We want to find the strain along [001] under uniaxial stress at which BaSrHfTiO6 (Pmmm) has a uniaxial stress of 2.660 GPa, within 0.400 GPa. The runs are done with MACE-MPA-0 in MACE. Keep in mind that calculations are available only at -1.5, -0.75, +0.75 and +1.5 %, so the answer has to be one of these settings.

The calculation at −0.75 % comes out at −1.942 GPa. So far the result is too low. Recall that more stretching needs more tensile stress. Following that, we try +1.5 % next and obtain 3.698 GPa. From the last two runs, a linear estimate gives roughly +1.09 %. The closest available choice is +0.75 %, where we find 1.877 GPa. We have run out of settings. The results for +0.75 % and +1.5 %, two neighbours in the list, bracket the target of 2.660 GPa, but each misses it by more than the tolerance allows. The nearer one is +0.75 % with 1.877 GPa. Linear interpolation between the two suggests a value of about +1.07 % would hit the target.